Among 11 crystals of space group P6_3/mmc, we look for a minimum direct gap of 1.069 eV within 0.070 eV. Candidates are run one after another, with PBE in FLEUR MaX-R8.1. The structures were relaxed beforehand with LDA.

We already have the mean atomic mass for each crystal, listed below.

```json
[
  {"candidate": "ScN", "mean atomic mass (u)": 29.48},
  {"candidate": "InCuO2", "mean atomic mass (u)": 52.59},
  {"candidate": "Rb2Te", "mean atomic mass (u)": 99.51},
  {"candidate": "PbTe", "mean atomic mass (u)": 167.40},
  {"candidate": "K3Bi", "mean atomic mass (u)": 81.57},
  {"candidate": "GaInO3", "mean atomic mass (u)": 46.51},
  {"candidate": "CuScO2", "mean atomic mass (u)": 35.12},
  {"candidate": "Zr2SN2", "mean atomic mass (u)": 48.50},
  {"candidate": "GaCuO2", "mean atomic mass (u)": 41.32},
  {"candidate": "MgTe", "mean atomic mass (u)": 75.95},
  {"candidate": "AlCuO2", "mean atomic mass (u)": 30.63}
]
```

For crystals of space group P6_3/mmc, those with a higher mean atomic mass mostly have a smaller minimum direct gap. We use this to choose the next candidate. For Rb2Te, the first candidate, the minimum direct gap is 1.741 eV. Since the result is too high, the next candidate has a higher mean atomic mass: PbTe, at 167.40 u, giving 1.039 eV. This crystal is the one we were looking for.